## The density of crystals that contain nitrogen and the search for a wanted value

The target is a density of 4.21 g/cm³, with a tolerance of 0.10 g/cm³, and the candidates are 10 crystals that contain nitrogen. Their density is calculated one by one with GFN1-xTB in tblite.

For all candidates the mean atomic mass is available in advance, as shown below.

| candidate | mean atomic mass (u) |
|---|---|
| Ti5C2N3 (I4/mmm) | 31 |
| GaB3P2N2 (P-6m2) | 24 |
| Si4GeSnN8 (Pm) | 30 |
| B5As2P2N (R3m) | 28 |
| B5As4N (R3m) | 37 |
| Al7As2P3N2 (Cm) | 33 |
| InB5As3N3 (Cm) | 36 |
| ScAlGa6In4N12 (Cm) | 47 |
| AlB3N4 (P3m1) | 14 |
| B3AsN2 (P-6m2) | 23 |

Among crystals that contain nitrogen, earlier results show that those with a higher mean atomic mass mostly also have a higher density. This trend guided the choice of candidates. Starting with Ti5C2N3, the calculated density is 5.36 g/cm³. This is too high, so a crystal with a lower mean atomic mass is tried next: B3AsN2, whose mean atomic mass is 23 u. It gives 3.43 g/cm³. With the result too low, Si4GeSnN8 is chosen next for its higher mean atomic mass of 30 u. It gives 4.21 g/cm³. The result agrees with the target of 4.21 g/cm³ within the tolerance, and the search among the crystals ends here.